The question here is which of 13 crystals that contain arsenic reaches a volume per atom of 16.24 Å³, within 0.50 Å³. Candidates are calculated one after the other with PET-OMAD-S, using UPET. For every candidate, the mean atomic mass is already known. It is given in the following table.

```
candidate,mean atomic mass (u)
Al7GaAs8 (C2/m),53.6
Al4As3P (R3m),45.5
Al4BSb2As3 (Cm),58.7
K3Cu3As2 (R-3m),57.2
Al3AsP2 (P-3m1),36.3
In3B3AsP5 (P3m1),50.6
AlIn3As4 (Cc),83.9
Ga2In2AsN3 (P3m1),60.8
Nb6WAs5C2 (P3m1),81.4
Ga4AsP3 (R3m),55.8
GaIn4SbAs4 (R3m),95.0
In5As2P3 (I-4m2),81.7
Ga5BAs2N4 (P3m1),47.1
```

Earlier results for crystals that contain arsenic show that those with a higher mean atomic mass mostly have a larger volume per atom. This guides the choice of candidates. The first candidate is GaIn4SbAs4, and its volume per atom comes out as 28.31 Å³. That is above the target. The next candidate therefore has a lower mean atomic mass: In3B3AsP5, at 50.6 u, which gives 18.13 Å³. Drawing a straight line through the last two points gives a mean atomic mass of roughly 42.4 u for the target, and the nearest remaining candidate, Al4As3P (45.5 u), yields 22.25 Å³. Contrary to the rule of thumb, Al4As3P moved the result away from the target. The mean atomic mass alone does not decide the outcome, and the search goes on. To bring the result down, the search picks a crystal with a lower mean atomic mass: Al3AsP2 (36.3 u). It gives 16.58 Å³. This crystal fits the search, and no further candidates are needed.